### Biaxial strain in the (001) plane as a control on the mean nearest-neighbour distance of Mg2TiO4 (P4_122)

Calculations with rigid-ion Morse in LAMMPS 22 Jul 2025 are used to determine the biaxial strain in the (001) plane at which Mg2TiO4 (P4_122) has a mean nearest-neighbour distance of 1.943 Å, to within 0.001 Å. It should be kept in mind that the calculations were restricted to -4.5, -3, -1.5 and 0 %.

A first calculation at 0 % gives a value of 1.945 Å. The current value is too high, and the physics offers a clear guide here: stretching a crystal usually moves its atoms apart. Following this, the search turns to −1.5 %, where the value is 1.940 Å. Between the adjacent settings −1.5 % and 0 %, the results enclose the target of 1.943 Å, but each lies outside the tolerance, so no setting qualifies. The closest result, 1.945 Å, comes from 0 %. A linear estimate puts the crossing at about −0.6 %.